Electron affinity of WMoS4 (single layer) as a function of strain along the line at right angles to a shortest lattice vector under uniaxial stress

The strain along the line at right angles to a shortest lattice vector under uniaxial stress at which the electron affinity of WMoS4 (single layer) reaches 3.96 eV, within 0.01 eV, is sought by calculations with PBE in PySCF. The geometries used here were obtained from an earlier relaxation with PBEsol. Calculations can be carried out at -0.75, 0, +0.75 and +1.5 % and at no other settings.

The initial calculation is performed at 0 % and yields 3.87 eV. The value lies below the target. To establish the direction, a further run is made at -0.75 %, which gives 3.83 eV. From a straight line through the two most recent results, the target is expected near +1.69 %. At +1.5 %, the closest available setting, 3.96 eV is obtained. The result is close enough to 3.96 eV, so the search is ended. In total, three runs were made.